# Finding the biaxial strain in the (110) plane that gives SiO2 (I-42d) a chosen maximum zone-centre phonon frequency without LO shift

Which biaxial strain in the (110) plane gives SiO2 (I-42d) a maximum zone-centre phonon frequency without LO shift of 1092 cm⁻¹, to within 1 cm⁻¹? MACE-MPA-0 runs in MACE 0.3.16 settle this. Only the settings 0, +1.5, +3 and +4.5 % are available for runs.

The search starts at +3 %, which gives 1106 cm⁻¹. The result exceeds the target. A second run, at +1.5 %, shows the direction and gives 1099 cm⁻¹.

A linear estimate from the last two runs gives about 0.0 %. The next run uses the nearest setting, 0 %, and gives 1092 cm⁻¹. This lies within the tolerance of the target, so no further run is needed. Total: three runs.